Searching crystals of space group I4/mmm that contain sulfur for a target transverse speed of sound

Which of these 14 crystals of space group I4/mmm that contain sulfur has a transverse speed of sound of 1.867 km/s, give or take 0.080 km/s? We go through them one by one, computing the transverse speed of sound with PET-OMat-S in UPET.

Each candidate's mean nearest-neighbour distance is already known from earlier calculations, and the table below lists them:

| candidate | mean nearest-neighbour distance (Å) |
|---|---|
| Sc2TiS4Cl2 | 2.4269 |
| SrCu2S2 | 2.5505 |
| Ba2HfSe2S2 | 2.7724 |
| FeCo8Se4S4 | 2.2313 |
| BaCu2S2 | 2.5792 |
| Li6SeS2 | 2.4975 |
| SnPb2SeS2 | 2.9816 |
| Cu2PbS2 | 2.5522 |
| Sn5Te4S | 3.0608 |
| K6SeS2 | 3.2611 |
| Sr2MnS4 | 2.5262 |
| FeCo8Se6S2 | 2.2434 |
| Na6SeS2 | 2.8709 |
| Hg5Te4S | 2.8908 |

Earlier results for crystals of space group I4/mmm that contain sulfur show that a larger mean nearest-neighbour distance mostly goes with a lower transverse speed of sound, and we use that to pick the next candidate. First up is FeCo8Se4S4, which gives 2.745 km/s. The result is too high, so a crystal with a larger mean nearest-neighbour distance comes next: BaCu2S2, with a mean nearest-neighbour distance of 2.5792 Å. It gives 2.386 km/s. A straight line through the last two results puts the target at a mean nearest-neighbour distance of about 3.0822 Å. Among the candidates left, Sn5Te4S comes nearest with 3.0608 Å, and it gives 1.889 km/s. With that result, close to 1.867 km/s, this crystal is the one the search was looking for.